The biaxial strain in the (100) plane is varied until the calculated band gap of HfPtS4 (P2/m) comes within 0.010 eV of 0.613 eV. All runs use PBE+D3(BJ) in GPAW. The setting can take only the values -3.6, -2.4, -1.2 and 0 %, and no others are available for calculation.

The initial run is made at -3.6 % and gives 0.451 eV.

The value from the first run was too low, and that run already used an extreme setting. So the search can only go one way. -1.2 % comes next and gives 0.638 eV.

The results at -3.6 % and -1.2 % bracket the target. The intermediate setting -2.4 % gives 0.572 eV.

No available setting met the tolerance. The target of 0.613 eV lies between the results for the neighbouring settings -2.4 % and -1.2 %, but neither falls within the tolerance. The closer of the two is -1.2 %, with 0.638 eV. Linear interpolation between the two results places the target at about -1.7 %.